A density of 4.179 g/cm³, within 0.005 g/cm³, was sought for ZrIn2F6 (C2/m) by varying the strain along [100] under uniaxial stress. All runs were performed with PBEsol in the unnamed plane-wave code. Results can be obtained at -2, -1, 0, +1 and +2 %, and at no other settings.

At 0 %, the first calculation yielded 4.205 g/cm³. The result up to this point was too high. This, together with the fact that stretching a crystal usually lowers its density, led to +2 % being calculated next, and 4.159 g/cm³ was obtained. By a linear estimate, the target is reached at about +1.1 %. The run at the nearest setting, +1 %, yielded 4.179 g/cm³. The target of 4.179 g/cm³ was thus met within the tolerance, and no further runs were made.